The task is to find, among 11 crystals that contain magnesium, a crystal whose formation energy is -2.7507 eV/atom, allowing a deviation of 0.0600 eV/atom. We calculate the candidates one after another with rVV10 in the unnamed plane-wave code.

We start from earlier calculations, which provide the mean nearest-neighbour distance of each candidate. The following table summarizes them.

| candidate | mean nearest-neighbour distance (Å) |
|---|---|
| MgPb3O4 (P4/mmm) | 2.261 |
| MgGe2Br6 (P-3m1) | 2.811 |
| MgZn2 (cubic Laves) | 2.767 |
| MgSnS2 (P4/nmm) | 2.618 |
| MgPSe3 (R-3) | 2.346 |
| MgO (Pm-3n) | 1.988 |
| Mg2AsPSe6 (R3) | 2.397 |
| MgCl2 (CdI2 type) | 2.522 |
| MgCd3Cu2O6 (P4mm) | 2.110 |
| MgSn3O4 (Amm2) | 2.129 |
| MgCd3Sn2S6 (P4mm) | 2.658 |

Among crystals that contain magnesium, a larger mean nearest-neighbour distance has mostly gone together with a higher formation energy in earlier results. This helps us decide which candidate to try next.

We begin with MgGe2Br6. Its formation energy comes out as -1.1757 eV/atom.

Since the value is too high, the next candidate should have a smaller mean nearest-neighbour distance. We take MgPb3O4 (2.261 Å) and find -1.4368 eV/atom.

The result lies above the target. We therefore turn to MgO, which has a smaller mean nearest-neighbour distance of 1.988 Å, and obtain -2.7569 eV/atom.

Its value matches the target of -2.7507 eV/atom within the tolerance, so this crystal is the one we sought.